Question: which of the 10 crystals of space group I-42d has a minimum direct gap of 4.2 eV, within 0.2 eV? I calculate the minimum direct gap with r2SCAN in the unnamed plane-wave code, one candidate at a time.

I collect the volume per atom of each candidate from earlier calculations in the table below.

```
candidate  volume per atom (Å³)
ZnCN2                      13.1
MgSiN2                     10.6
GaAuS2                     21.1
Hf2GeN4                    12.7
LiAlO2                     10.1
GaAlSb2                    29.2
MgHgTe2                    34.6
MgCdTe2                    34.5
CuInS2                     21.2
Sc2SnTe                    35.8
```

For crystals of space group I-42d, earlier results suggest that the minimum direct gap is mostly smaller where the volume per atom is larger. I pick candidates on that basis.

I start with MgCdTe2: 2.1 eV. The result is too low. Next is CuInS2, with a volume per atom of 21.2 Å³, which is smaller. It gives 0.4 eV. Against the rule of thumb, CuInS2 takes me further from the target. The volume per atom alone does not decide it, and I go on. Since the value is too low, I pick LiAlO2, whose volume per atom is smaller at 10.1 Å³. Result: 6.1 eV. Drawing a straight line through the last two points, I expect the target near a volume per atom of 13.8 Å³. I take ZnCN2 (13.1 Å³) and get 4.3 eV. This is the crystal I was looking for, and the search ends after four runs.